The goal is a volume per atom of 13.29 Å³, within 0.06 Å³, for KTaO3 (cubic perovskite), and the setting we vary is the isotropic strain. All runs use PBE in the unnamed code. The settings open to us are 0, +0.6, +1.2, +1.8, +2.4 and +3 %, and no runs are possible in between.

A first run at +2.4 % comes out at 14.00 Å³.

Our current value is too high. Physics points the way here: a stretched lattice has more volume per atom. Following that, we moved to +0.6 % and obtained 13.27 Å³.

This meets the tolerance, and the search is finished.